## Screening crystals that contain niobium by formation energy

There are 11 crystals that contain niobium to choose from, and the one wanted has a formation energy of 0.4458 eV/atom, to within 0.1000 eV/atom. Its formation energy is found by calculations with PBEsol in the unnamed plane-wave code, done for one candidate after another. Before the search starts, the mean atomic mass of each candidate is known. The values are given below.

<table>
<tr><th>candidate</th><th>structure</th><th>mean atomic mass (u)</th></tr>
<tr><td>Ta5NbC3</td><td>Cm</td><td>115</td></tr>
<tr><td>Ba3ZrNb2O9</td><td>P-3m1</td><td>56</td></tr>
<tr><td>NbWSi3Ge</td><td>P4mm</td><td>72</td></tr>
<tr><td>NbW</td><td>R-3m</td><td>138</td></tr>
<tr><td>NbAlMo2</td><td>P4/mmm</td><td>78</td></tr>
<tr><td>TiNbAlC</td><td>P-6m2</td><td>45</td></tr>
<tr><td>TaNbS5</td><td>P1</td><td>62</td></tr>
<tr><td>NbSi2</td><td>P6/mmm</td><td>50</td></tr>
<tr><td>Hf2NbVN4</td><td>C2/m</td><td>70</td></tr>
<tr><td>NaNb2O5</td><td>Cmmm</td><td>36</td></tr>
<tr><td>NbV3N4</td><td>Pm-3m</td><td>38</td></tr>
</table>

For crystals that contain niobium, previous calculations suggest that a higher mean atomic mass usually goes together with a higher formation energy. The search made use of this trend.

For the first candidate, Hf2NbVN4, the calculated formation energy is -1.4989 eV/atom. The result lies below the target, so NbW is tried next, as its mean atomic mass is higher (138 u). It gives 0.4292 eV/atom. With this value inside the tolerance, this crystal is the one that was looked for.